We searched 12 crystals that contain tantalum for an elastic constant C33 of 404.6 GPa (tolerance 9.0 GPa), calculating one candidate after another with PET-OMat-S in UPET 0.3.1.

Previous calculations provide the formation energy for every candidate, listed below.

| candidate | formation energy (eV/atom) |
|---|---|
| ZrTa2N3 (P-6m2) | −1.071 |
| TaAl5Si2C4 (P-3m1) | 0.036 |
| TaCr2WN2 (P4mm) | −0.474 |
| Ta5SiB2 (I4/mcm) | −0.669 |
| TaNbCrMoC2 (P3m1) | −0.300 |
| Ta2Nb3P5 (P-6m2) | −0.963 |
| TaSi2 (P6_422) | −0.467 |
| TaCo2Ag (P4/mmm) | 0.097 |
| Ti4TaN5 (P-6m2) | −1.442 |
| Ta4W3 (R-3m) | 0.302 |
| Ta2Ag (CdI2 type) | 0.382 |
| Ta3Al4C6 (R-3m) | −0.318 |

For crystals that contain tantalum, earlier results show that a higher formation energy mostly goes with a lower elastic constant C33. The choice of candidate follows this. First up is Ta5SiB2: its elastic constant C33 comes out at 444.8 GPa. That is too high, so next is a crystal with a higher formation energy: TaSi2, at −0.467 eV/atom. It gives 411.2 GPa. This is the crystal sought, so the search ends here.